### Finding the strain along [110] under uniaxial stress at which NaLaTi2O6 (P4/mmm) reaches a target band gap

The task is to find the strain along [110] under uniaxial stress at which NaLaTi2O6 (P4/mmm) has a band gap of 1.958 eV, to within 0.004 eV. Calculations with PBEsol, performed in Quantum ESPRESSO, provide the answer. Runs are available at -1.6, -0.8, 0, +0.8 and +1.6 % and at no other settings.

Starting at +1.6 %, the value comes out as 1.921 eV. An extreme setting was tried first. Its result falls short of the target, which leaves settings on one side only. Next: +0.8 %, with 1.958 eV. This result lies within the tolerance of the target, and the search ends here.